**Selecting a crystal by minimum optical phonon frequency among crystals of space group I-4m2 that contain phosphorus**

Target: a minimum optical phonon frequency of 54 cm⁻¹ within 1 cm⁻¹. Candidates: 9 crystals of space group I-4m2 that contain phosphorus. Calculations: r2SCAN, VASP, one at a time. Volume per atom of the candidates, from earlier calculations:

```
candidate,volume per atom (Å³)
Al3Sb2P,26.2
Ga3Sb2P,25.8
AlIn4P5,24.6
AlIn2AsP2,24.6
In3Sb2P,31.8
Al3AsP2,21.2
In3As2P,27.5
GaIn2P3,23.8
Ga2InAsP2,22.8
```

Earlier results for crystals of space group I-4m2 that contain phosphorus show that those with a larger volume per atom mostly have a lower minimum optical phonon frequency. This guides the choice among the candidates.

Starting with Al3Sb2P, the minimum optical phonon frequency comes out as 67 cm⁻¹. Since the last result is too high, the next candidate has a larger volume per atom: In3As2P, at 27.5 Å³, giving 54 cm⁻¹. The target is 54 cm⁻¹, and this crystal meets it. Total: two runs.